Goal: a mean nearest-neighbour distance of 2.3882 Å for ReMo3S8 (P-6m2), within 0.0007 Å, by choosing the biaxial strain in the (0001) plane. Method: r2SCAN+D3(BJ), run in VASP 6.6.1. Runs are available only at -3.6, -2.4, -1.2 and 0 %.

We begin at 0 %. The result is 2.3980 Å.

At this point the value is too high. A known fact helps here: stretching a crystal usually moves its atoms apart. It points the search toward -2.4 %. The value for -2.4 % is 2.3886 Å. This falls within the tolerance. No further runs are needed.